Minimum direct gap of Zr2SiGeO8 (I-4) as a function of biaxial strain in the (001) plane

The aim is to set the biaxial strain in the (001) plane so that Zr2SiGeO8 (I-4) reaches a minimum direct gap of 4.557 eV, to within 0.020 eV. Calculations with PBEsol in VASP are used for this. The available settings are -3, -2, -1 and 0 %. No others can be run.

At 0 %, the starting point, the value is 4.221 eV. The first setting was the outermost one available. Its value was too low. So the remaining choices all lie on one side. We try -2 % next and obtain 4.496 eV. The change was in the right direction but too small. At -3 %, further along, we get 4.554 eV. This meets the target of 4.557 eV. We stop here.